# Picking a crystal from crystals of space group Pm-3m by its shear modulus

Which of 11 crystals of space group Pm-3m has a shear modulus of 45.70 GPa, within 6.00 GPa? To find out, the shear modulus is calculated with MACE-MPA-0 in MACE 0.3.16, one candidate at a time. Each candidate's mean nearest-neighbour distance has been calculated before, and those values are collected below.

```
candidate  mean nearest-neighbour distance (Å)
Ni2AuSn                                   2.66
Ba4TeSe3                                  3.39
ZnCo3C                                    2.02
Ti3AuC                                    2.25
Pb4SeS3                                   3.04
Fe3PdN                                    2.08
Ti3NbC4                                   2.19
Y3InO                                     2.61
Sc3HfN4                                   2.25
ScSn3N4                                   2.41
Lu3GaN4                                   2.33
```

Earlier results for crystals of space group Pm-3m offer a useful guide: among them, a larger mean nearest-neighbour distance mostly goes with a lower shear modulus. That pattern shapes the choice of which candidate to try.

The calculation begins with Sc3HfN4 and returns 176.41 GPa. The value lies above the target. A larger mean nearest-neighbour distance is needed, and Ba4TeSe3, with 3.39 Å, gives 21.28 GPa. The result falls short, which calls for a crystal with a smaller mean nearest-neighbour distance. The choice falls on Pb4SeS3, at 3.04 Å, and the calculation gives 23.85 GPa. Since the value is below the target, the search moves to a crystal with a smaller mean nearest-neighbour distance, namely Ni2AuSn (2.66 Å), which gives 30.57 GPa. That is too low, so the next candidate should have a smaller mean nearest-neighbour distance: Y3InO, with 2.61 Å. It gives 46.38 GPa. That is within the tolerance, so this crystal is the one the search was looking for, found after five runs.